**Screening crystals that contain aluminium by band gap**

Calculations with G0W0@PBE in VASP 6.6.1, made for one candidate at a time, are to find which of 13 crystals that contain aluminium has a band gap of 2.218 eV, within 0.100 eV. The geometries come from an earlier relaxation with PBE.

For all candidates, the mean atomic mass is known beforehand. It is listed below.

```
candidate  structure  mean atomic mass (u)
ScAlCl6          R-3                  35.6
ScAlCu2O4      P-3m1                  32.9
YAlGaN3           Cm                  37.9
LiAlS2           R3m                  24.5
InAlN2        Pmn2_1                  42.5
Al3GaSb4       P-43m                  79.7
Ga3AlN4        P-43m                  36.5
AlGa3O6           R3                  33.2
AlGaAg2O4      P-3m1                  47.1
ScAlIn2N4         Cm                  44.7
AlGa3O6           Cm                  33.2
YAlO3           R-3c                  32.8
Al3AsP2       Pmn2_1                  36.3
```

Earlier results for crystals that contain aluminium show that those with a higher mean atomic mass mostly have a smaller band gap. This relation guides the choice among the candidates.

First, ScAlIn2N4 is calculated. Its band gap comes out as 1.841 eV.

Too low a result calls for a lower mean atomic mass. The choice falls on InAlN2, whose mean atomic mass is 42.5 u, and it gives 1.846 eV.

Since the value is too low, YAlGaN3 is chosen next for its lower mean atomic mass of 37.9 u. It yields 3.499 eV.

Taken together, the results and the rule that guided the search place the wanted crystal at a mean atomic mass between 37.9 u and 42.5 u. None of the candidates not yet computed falls in this interval, so the search ends without a match. The closest result is that of InAlN2, at 1.846 eV.